My goal was a lattice parameter c of 11.5437 Å for LiAlSe2 (I-42d), within 0.0500 Å, by adjusting the share of Se replaced by Te. I did the calculations in the unnamed code at the HSE06 level. Of all the settings, only 0, 25, 75 and 100 % are open to me for runs.

I began with 0 %, which gave 10.7770 Å. The value from my first run was too low, and that run had used the last setting available in that direction. That left one side only, so I tried 75 % and got 11.5441 Å. That falls within the tolerance, so I did not need further runs. It took two runs in all.